# TaC (rock salt): finding the pressure that gives a chosen volume per atom

We seek the pressure at which the volume per atom of TaC (rock salt) comes to 10.69 Å³, within 0.01 Å³. Each run is a calculation with PET-OMAD-S in UPET 0.3.1. The available runs are limited to 0, 2.5, 5 and 7.5 GPa.

At 0 GPa, the calculation yields 10.94 Å³.

The current value is too high. Since pressure lowers the volume per atom, the setting should move accordingly. The next run uses 5 GPa. Its value is 10.77 Å³.

A straight line through the last two runs reaches the target at about 7.4 GPa. The nearest available setting is 7.5 GPa, and it gives 10.69 Å³.

With this result the target is met within the tolerance. In total the search took three runs.